# Which of the crystals that contain nickel has the maximum zone-centre phonon frequency without LO shift we need

This search covers 8 crystals that contain nickel and looks for a maximum zone-centre phonon frequency without LO shift of 213.08 cm⁻¹ within 5.00 cm⁻¹, using rev-vdW-DF2 as implemented in CP2K 2026.2 for one candidate after another. We have the mean atomic mass for all candidates in hand. Here it is.

```
candidate              mean atomic mass (u)
NiHg4 (Im-3m)                        172.21
NiSb2 (Pnnm)                         100.74
AlNi (CsCl type)                      42.84
Al2Ni (CdI2 type)                     37.55
TiNiSn (half-Heusler)                 75.09
NiTe2 (CdI2 type)                    104.63
NiCu2 (I4/mmm)                        61.93
TiNiSi (half-Heusler)                 44.88
```

To pick candidates we lean on earlier results for crystals that contain nickel: those with a higher mean atomic mass mostly have a lower maximum zone-centre phonon frequency without LO shift.

For NiSb2, the first candidate, the maximum zone-centre phonon frequency without LO shift is 230.51 cm⁻¹.

Above target, so we go to NiTe2, whose mean atomic mass is higher at 104.63 u. Result: 210.63 cm⁻¹.

This is close enough to the target of 213.08 cm⁻¹, and the search ends with this crystal after two runs.